Selecting from crystals of space group P-3m1 that contain oxygen by elastic constant C44

The question is which of 9 crystals of space group P-3m1 that contain oxygen reaches an elastic constant C44 of 79.54 GPa, with a tolerance of 4.00 GPa. Candidates are calculated individually with PBEsol in VASP.

Earlier calculations give the formation energy for every candidate, as shown in the following table.

```
candidate	formation energy (eV/atom)
GaCu2BiO4	-0.9788
GaIn2Cu3O6	-1.2182
GaAg2BiO4	-0.9036
YAl2InO6	-2.8571
Th2ZrO6	-3.7974
Y2O3	-3.6530
Sc2O3	-3.5526
Sr3HfTi2O9	-3.3424
La2O3	-3.5210
```

The candidates are crystals of space group P-3m1 that contain oxygen. For such crystals of space group P-3m1 that contain oxygen, earlier results link a higher formation energy with a lower elastic constant C44 in most cases. The choice relies on this link. The search starts with GaAg2BiO4, which gives 11.68 GPa. The value falls short of the target, so the search moves to a lower formation energy. YAl2InO6, at -2.8571 eV/atom, gives 121.28 GPa. The result is too high, so the next candidate has a higher formation energy: GaIn2Cu3O6, at -1.2182 eV/atom. It gives 20.82 GPa. The search ends without a match. Judging from the results so far and the rule guiding the search, the wanted crystal should have a formation energy between -2.8571 eV/atom and -1.2182 eV/atom, but none of the remaining candidates falls in that range. The closest result was that of YAl2InO6, at 121.28 GPa.